Our task is to find the biaxial strain in the (001) plane at which AlGa2As2N (I-4m2) has a volume per atom of 19.63 Å³, within 0.03 Å³. Calculations with PBE, run in GPAW 26.7.0, will answer it. Only the settings -1, 0, +1 and +2 % are open to calculation, and no values in between can be tried.

The first run, at 0 %, gives 19.27 Å³.

So far the value is too low. Physics gives a clear hint here: stretching a crystal usually gives it more volume. Following that hint, we move to +2 % and obtain 19.63 Å³.

That is close enough to the target of 19.63 Å³, so we stop.